I tried to determine the biaxial strain in the (001) plane at which Hf2SiSnO8 (I-4m2) reaches a volume per atom of 11.90 Å³, allowing a deviation of 0.02 Å³. All runs were done with PBEsol in Quantum ESPRESSO. My calculations are limited to the settings -1, 0, +1 and +2 %.

My first run, at −1 %, gave 11.76 Å³.

Because stretching a crystal usually gives it more volume, and my value was too low, I tried 0 % next and obtained 11.91 Å³.

The result is within the tolerance, which ended the search after two runs.

Between the runs, the value should pass exactly 11.90 Å³ at about −0.07 %, according to an interpolation.